## Finding the biaxial strain in the (0001) plane at which ZrTiMn2O6 (R3) reaches a given maximum atomic spin moment

We wish to determine the biaxial strain in the (0001) plane for which ZrTiMn2O6 (R3) has a maximum atomic spin moment of 3.94 μB, allowing a tolerance of 0.01 μB. Each trial is a calculation with PBEsol, carried out in Quantum ESPRESSO. Runs may be carried out at 0, +1.2, +2.4 and +3.6 %, and at no other settings.

At +1.2 %, the initial run gives 3.97 μB.
This value is too high. One run alone cannot show which way to go, so we next calculate at +3.6 %, with the result 4.03 μB.
A straight line through the last two runs reaches the target at about 0.0 %. The nearest available setting is 0 %, which gives 3.94 μB.
The result is within the tolerance, so the target of 3.94 μB is met and no further runs are needed.